We want to find the pressure at which Cs2O (R-3m) has a density of 5.26 g/cm³, allowing a tolerance of 0.06 g/cm³. The calculations use PBEsol in VASP. The available settings for this search are 0, 1.5, 3 and 4.5 GPa, so the answer has to be taken from these alone.

At 3 GPa, the starting point, the result is 5.57 g/cm³. With the value too high, the choice of the next setting follows from the fact that pressure raises the density. Accordingly, 1.5 GPa is tried next, and it yields 5.25 g/cm³.

The search is therefore complete after two runs. Between the runs, the interpolated setting for exactly 5.26 g/cm³ is about 1.55 GPa.